Target density for SiGe (wurtzite): search over share of Si replaced by Sn

This search targets a density of 3.78 g/cm³, within 0.08 g/cm³, for SiGe (wurtzite), varying the share of Si replaced by Sn. All runs use PBE in GPAW. Runs can be performed at 0, 33.3, 66.7, 83.3 and 100 %, and at no other setting.

Run 1 is made at 83.3 % and gives 5.17 g/cm³. The value is too high. One run does not indicate the direction, so a second run follows at 66.7 %, giving 4.98 g/cm³. Moving further in the same direction, the next run at 33.3 % gives 4.48 g/cm³, since the last step was not sufficient. The direction was correct but the step too small. Continuing to 0 % gives 3.79 g/cm³. This lies within the tolerance of the target value, and the search ends here.